The question here is which of 11 crystals of four elements has an elastic constant C13 of 39.48 GPa, within 5.00 GPa, with the elastic constant C13 calculated for one candidate at a time at the SevenNet-l3i5 level in SevenNet. Earlier calculations provide the volume per atom for every candidate, as summarised below.

```
candidate    structure  volume per atom (Å³)
Ti3Al2Mo3C4      P-3m1                  12.8
AlGaIn2Sb4       P-4m2                  33.2
ScGaCu2O4        P-3m1                  12.2
MgZn3Cu2O6          R3                  12.2
CsPbBrCl2       P4/mmm                  39.6
Zr2V2C3N          R-3m                  10.9
AlGaInP3          P3m1                  22.5
MgCdSn2O6           R3                  12.6
HfTiPb2O6          R3m                  13.7
Zn2CdHg3Te6       P3m1                  34.4
ZnCd2CuO4         P3m1                  14.4
```

Since earlier results for crystals of four elements show that those with a larger volume per atom mostly have a lower elastic constant C13, the volume per atom of each candidate offered a guide to where its elastic constant C13 would lie.

1. The first candidate is Zr2V2C3N, whose elastic constant C13 comes out as 171.69 GPa.
2. Because the last value is too high, Zn2CdHg3Te6 is chosen next for its larger volume per atom of 34.4 Å³, yielding 23.13 GPa.
3. Drawing a straight line through the two most recent results places the target at a volume per atom of roughly 31.8 Å³, which leads to AlGaIn2Sb4 (33.2 Å³) and a result of 27.60 GPa.
4. Too low a result leads next to AlGaInP3, whose volume per atom of 22.5 Å³ is smaller, and the calculation gives 33.40 GPa.
5. The value lies below the target, which points to a candidate whose volume per atom is smaller. For ZnCd2CuO4, with 14.4 Å³, the result is 88.81 GPa.

After five runs, the search ends without a match. Both the accumulated results and the selection rule point to a volume per atom between 14.4 Å³ and 22.5 Å³ for the sought crystal, but no remaining candidate lies in this range, and the nearest result, 33.40 GPa, belongs to AlGaInP3.